We searched among 9 iridium-doped crystals that contain platinum for one with a change in volume per atom of -0.386 %, within 0.010 %, calculating the change in volume per atom of one candidate at a time with PBE in the unnamed code.

The table below lists the distance to the site's neighbours of each candidate, taken from earlier calculations.

| candidate | crystal structure | defect | mean distance to neighbours (Å) |
|---|---|---|---|
| Ti2AlPt2P | R3m | Ir-doped, cell of 24 atoms | 2.5418 |
| Al3CoNiPt | C2/m | Ir-doped, cell of 24 atoms | 2.7350 |
| FeNi6Pt | P4/mmm | Ir-doped, cell of 32 atoms | 2.5575 |
| PtSi | Pnma | Ir-doped, cell of 32 atoms | 2.6679 |
| Fe4Ni3Pt | Cmmm | Ir-doped, cell of 32 atoms | 2.5718 |
| GaHg2PtPb2 | R-3m | Ir-doped, cell of 24 atoms | 2.8858 |
| Fe3Co5Pt2 | P4/mmm | Ir-doped, cell of 40 atoms | 2.5270 |
| Cu3Pt | Cu3Au type | Ir-doped, cell of 32 atoms | 2.6204 |
| CoNiPt | P3m1 | Ir-doped, cell of 27 atoms | 2.6479 |

Among iridium-doped crystals that contain platinum, earlier results showed that the change in volume per atom was mostly smaller where the distance to the site's neighbours was larger. The search followed this trend.

A first run was made for Ir-doped FeNi6Pt, giving -0.236 %.

Since the last result was too high, a candidate with a larger distance to the site's neighbours was taken. For Ir-doped Fe4Ni3Pt (2.5718 Å), -0.388 % was obtained.

This crystal met the target within the tolerance, and the search ended after two runs.